Using LDA in VASP, we search for the biaxial strain in the (100) plane at which the band gap of CuBSe2 (I-42d) equals 1.127 eV within 0.020 eV. In this exercise, calculations are limited to -4.5, -3, -1.5 and 0 %.

Our first run is at 0 %. The result is 1.341 eV. With -1.5 %, the next run gives 1.234 eV. This is the only direction left, because the first run used the last setting at one end of the range and its value was too high. Fitting a straight line through the last two runs gives about -3.0 % for the target. The next run is therefore at -3 %, the nearest available setting, and gives 1.128 eV. This is within the tolerance, so the search ends here.